I want to know at what number of layers the electron affinity of MgCl2 (R-3m) comes to 2.14 eV, within 0.01 eV, and I determine this from PBE+D3(BJ) calculations run in VASP. I can run the calculation at 1, 2, 3 and 4 layers and at no other setting.

At 3 layers the result is 2.30 eV. The value is above the target. With only one point I cannot tell which way to move, so I ran a second calculation at 2 layers, which gives 2.25 eV.

Since the change went the right way but fell short, the next setting is 1 layer, further along. Result: 2.13 eV. That meets the target within tolerance. I ended the search after three runs.